Screening films with (111) faces for a target surface energy

This section describes a search among 11 films with (111) faces for one whose surface energy equals 0.74 J/m², within 0.04 J/m². Each candidate is calculated individually with PET-OMat-S in UPET 0.3.1.

The following table gives the mean nearest-neighbour distance of each candidate, taken from previous calculations.

| candidate | crystal structure | film | mean nearest-neighbour distance (Å) |
|---|---|---|---|
| Cs2TaCl6(111) | Fm-3m | 12.3 Å | 2.710 |
| CoPd3(111) | Cu3Au type | 6.7 Å | 2.666 |
| FeNi3(111) | Cu3Au type | 6.1 Å | 2.472 |
| NiCu3(111) | Cu3Au type | 4.1 Å | 2.447 |
| TiGa3(111) | Cu3Au type | 6.8 Å | 2.754 |
| LiZn(111) | Fd-3m | 7.0 Å | 2.594 |
| Zr3Cd(111) | Cu3Au type | 10.1 Å | 3.063 |
| FePd3(111) | Cu3Au type | 6.7 Å | 2.684 |
| LaB6(111) | Pm-3m | 4.8 Å | 1.808 |
| Al2Pt(111) | antifluorite | 10.2 Å | 2.537 |
| MgAg3(111) | Cu3Au type | 9.4 Å | 2.906 |

For films with (111) faces, previous results indicate that the surface energy is mostly lower where the mean nearest-neighbour distance is larger. The next candidate is chosen on this basis. The first candidate is FeNi3(111), whose surface energy comes out as 2.11 J/m². As the result is too high, a candidate with a larger mean nearest-neighbour distance is taken next. For MgAg3(111) (2.906 Å), the calculation gives 0.77 J/m². This crystal meets the criterion, and no further candidates need to be examined.